## The electronic permittivity of PbSb2O6 (P-31m) as a function of pressure

Using PBE in VASP, I searched for the pressure that brings the electronic permittivity of PbSb2O6 (P-31m) to 4.53, within 0.01. The settings are limited to 0, 1.5, 3, 4.5 and 6 GPa, so any run has to use one of them.

The first run, at 0 GPa, gave 4.44. The first run, made at the limit of the available settings, produced a value that was too low. All remaining candidates therefore lay on one side of it, and of these I took 1.5 GPa, which gave 4.46. A straight line through the last two runs reaches the target at about 6.8 GPa. The nearest setting available is 6 GPa, and it gave 4.53. Since this lies within the tolerance, no further runs were needed. The search took three runs in total.